Search over biaxial strain in the (10-10) plane for a wanted maximum zone-centre phonon frequency without LO shift of Al2GaSb2As (P3m1)

Calculations with PET-OMAD-S in UPET 0.3.1 were used to find the biaxial strain in the (10-10) plane at which Al2GaSb2As (P3m1) has a maximum zone-centre phonon frequency without LO shift of 331 cm⁻¹, within 1 cm⁻¹. The answer has to be looked for among 0, +1, +2 and +3 %, since runs are possible at these settings only.

The search was started at 0 %, where 345 cm⁻¹ was obtained. Since the first run already used an extreme setting and its value came out too high, the search could only continue in one direction. The next run was made at +2 %, which gave 330 cm⁻¹. This agrees with the target of 331 cm⁻¹ within the tolerance. In total, two runs were made.